The 12 crystals of space group R3m considered here are calculated one at a time with MACE-MPA-0 in MACE, until one gives a maximum zone-centre phonon frequency without LO shift of 327.7 cm⁻¹ within 20.0 cm⁻¹. Earlier calculations give the bulk modulus of every candidate, as set out in the following table.

```
candidate    bulk modulus (GPa)
Al3B2Sb2As3                78.0
MgRh4O8                   113.5
CdCoO2                    115.7
AlInAs2                    62.4
B7Sb3P4                   136.2
SnSb7                      32.8
GeSnC3                    158.8
Li4MgRh2Pb                 54.4
ZnAl3GaCdO8               168.6
Al2Ga3SbP4                 76.3
YInS2                      28.9
ScInS2                     38.3
```

The choice is guided by earlier results for crystals of space group R3m, in which a higher bulk modulus is mostly accompanied by a higher maximum zone-centre phonon frequency without LO shift.

The search begins with SnSb7, which gives 156.9 cm⁻¹. With the result below the target, Al3B2Sb2As3 follows, having a bulk modulus of 78.0 GPa, which is higher. Its result is 494.5 cm⁻¹. A straight line through the last two results puts the target at a bulk modulus of about 55.7 GPa. Of the candidates left, Li4MgRh2Pb comes nearest (54.4 GPa), and it gives 369.2 cm⁻¹. The straight line through the two most recent results meets the target at a bulk modulus of about 46.6 GPa. Nearest of the rest is ScInS2, at 38.3 GPa, with a result of 315.5 cm⁻¹. The crystal sought is ScInS2: its value of 315.5 cm⁻¹ meets the target of 327.7 cm⁻¹, reached after four runs.